The task is to find, among 14 crystals that contain lutetium, one whose band gap is 2.198 eV within 0.100 eV. Calculations use PBEsol in VASP, one crystal at a time.

Known volume per atom of the candidates, from earlier calculations, is listed below.

```
candidate      structure  volume per atom (Å³)
Lu3GaO6              R-3                 12.75
Lu2FeRuSi2         P-4m2                 17.10
LuBr2           fluorite                 26.03
LuTaO4                Pc                 12.04
LuYBi2O6            P3m1                 14.00
Lu4Ti3O12            R-3                 10.96
LuAlGa2S6             R3                 19.14
LuPtBi      half-Heusler                 23.63
Lu2H2C             I-4m2                 19.29
LuAlO3              Imma                  9.93
NaLuS2              R-3m                 21.16
LuMgAlO4            I4mm                 10.63
Lu6ZnInC2         P4/mmm                 20.81
LuNiBC            P4/nmm                 11.16
```

Earlier results for crystals that contain lutetium show that those with a larger volume per atom mostly have a smaller band gap. This guides the choice here.

LuTaO4 is run first and yields 3.525 eV. That is too high, so a crystal with a larger volume per atom is next: Lu2FeRuSi2, at 17.10 Å³. It gives 0.000 eV. The last two results, on a straight line, call for a volume per atom near 13.94 Å³. LuYBi2O6 comes closest with 14.00 Å³ and gives 2.134 eV. This is the crystal the search was for, and no further candidate is checked.